A search among crystals that contain hafnium for a given formation energy

Which of 15 crystals that contain hafnium has a formation energy of −1.72 eV/atom, within 0.10 eV/atom? To find out, we calculate the formation energy of one candidate after another with PBE in VASP.

For each candidate, the mean nearest-neighbour distance is already known from previous calculations. The values are:

| candidate | mean nearest-neighbour distance (Å) |
|---|---|
| HfW3Mo2N6 (C2/m) | 2.19 |
| CaHfFe2O6 (R32) | 1.99 |
| HfZn2SnO6 (Cm) | 1.99 |
| HfNb3Si4 (Pmm2) | 2.63 |
| HfCrN (Cmmm) | 2.05 |
| HfO2 (rutile) | 2.09 |
| SrHfTiPbO6 (Pmmm) | 2.16 |
| BaLiLaHf3O9 (P3m1) | 2.13 |
| HfSnTe2Se2 (C2) | 2.62 |
| HfWSi4Sn2O16 (P-4m2) | 1.72 |
| HfNbW2O8 (C2/m) | 2.02 |
| Zr2HfN3 (P2_1/m) | 2.26 |
| ZrHf2Ti2N5 (Imm2) | 2.21 |
| KLaZrHfO6 (I-4) | 2.20 |
| Zr3Hf2NbZn6 (Cmm2) | 2.79 |

Earlier results for crystals that contain hafnium show that those with a larger mean nearest-neighbour distance mostly have a higher formation energy. This guides the choice of the next candidate.

The search begins with KLaZrHfO6. Its calculated formation energy is −3.25 eV/atom. That is below the target, so we choose HfNb3Si4, whose mean nearest-neighbour distance of 2.63 Å is larger. It gives −0.37 eV/atom. Since the value is too high, the next candidate is Zr2HfN3, with a smaller mean nearest-neighbour distance of 2.26 Å. Its result is −1.77 eV/atom. This crystal is the one sought, and the search ends with three runs in total.